## Finding the strain along [110] under uniaxial stress that gives GaSb (zinc blende) a chosen density

Using PBE in GPAW, we look for the strain along [110] under uniaxial stress that brings the density of GaSb (zinc blende) to 5.297 g/cm³, within 0.004 g/cm³. The set of allowed settings is limited to -1.5, -0.75, 0, +0.75 and +1.5 %.

At 0 %, the first run gives a value of 5.309 g/cm³.
At this point the value is too high. It is known that stretching a crystal usually lowers its density, so the search moves to +0.75 %. The result there is 5.289 g/cm³.
Since 0 % and +0.75 % are neighbours and their results bracket 5.297 g/cm³ without either being close enough, no setting satisfies the tolerance. We report +0.75 % as the closest, with 5.289 g/cm³, and note that linear interpolation gives about +0.45 % for the target.